**Finding the thickness of a film with (010) faces that gives MgCu2O3 (Pmmn) a target density of states near the Fermi level**

We want the density of states near the Fermi level of MgCu2O3 (Pmmn) to come to 0.508 states/eV per atom, give or take 0.020 states/eV per atom, and we look for the thickness of a film with (010) faces that does this. Each run is a PBEsol calculation in GPAW 26.7.0. The available settings are 4.7, 9.3, 14 and 18.7 Å, and no others can be used for a run.

The first run, at 9.3 Å, gives 0.612 states/eV per atom. That is too high, and from a single run we cannot tell which way to go. A second run at 4.7 Å gives 0.971 states/eV per atom. We went the wrong way, so the next run is at 18.7 Å instead. It gives 0.473 states/eV per atom. We now know the target falls between the results at 9.3 Å and 18.7 Å. At 14 Å, a setting between them, we get 0.518 states/eV per atom. This is close enough to 0.508 states/eV per atom, so the search is complete after four runs.